### How the minimum direct gap of SiO2 (C222_1) depends on biaxial strain in the (001) plane

The question is at which biaxial strain in the (001) plane the minimum direct gap of SiO2 (C222_1) reaches 5.67 eV, within 0.01 eV. I answered it with PBE calculations in GPAW 26.7.0. I took structures that had already been relaxed with PBEsol. The settings available to me are -0.75, 0, +0.75 and +1.5 %, and nothing in between.

The first run, at 0 %, gives 5.64 eV.

This is too low. I needed a second point to see the direction. At +0.75 % I get 5.61 eV.

From the last two runs, a linear estimate gives about -0.75 %. The closest available choice is -0.75 %. The result there is 5.68 eV.

That result meets the target within the tolerance. No further runs are needed.